This search determines the biaxial strain in the (001) plane that brings the volume per atom of Sr2NbRuO6 (I4/m) to 12.273 Å³ (tolerance 0.040 Å³). Each run is a PBE calculation in VASP. Runs are available only at -4.5, -3, -1.5 and 0 %.

The first run, at 0 %, gives 12.820 Å³. The result so far is too high. Since stretching a crystal usually gives it more volume, the next run uses -3 %, which gives 12.355 Å³. Moving on in the same direction to -4.5 % gives 12.146 Å³. The search ends without a match. Results for -4.5 % and -3 %, adjacent settings, lie on either side of 12.273 Å³, both outside the tolerance. The nearest is -3 % at 12.355 Å³. Interpolating linearly gives about -3.6 %.